# Finding the biaxial strain in the (100) plane that gives W3MoN4 (Pmm2) a chosen mean nearest-neighbour distance

For W3MoN4 (Pmm2) we are looking for the biaxial strain in the (100) plane that gives a mean nearest-neighbour distance of 2.162 Å, with a tolerance of 0.001 Å. The calculations use PET-MAD-S 1.6 in UPET 0.3.1. The list of possible settings is short: -0.8, 0, +0.8 and +1.6 %. Nothing outside that list can be run.

A first run at +1.6 % gives 2.186 Å.

The result is too high. It helps to recall that stretching a crystal usually moves its atoms apart. Following that, we try 0 %, which gives 2.170 Å.

Putting a straight line through the last two results puts the target at roughly -0.80 %. The closest setting is -0.8 %, and there we get 2.162 Å.

That falls within the tolerance, so we are done.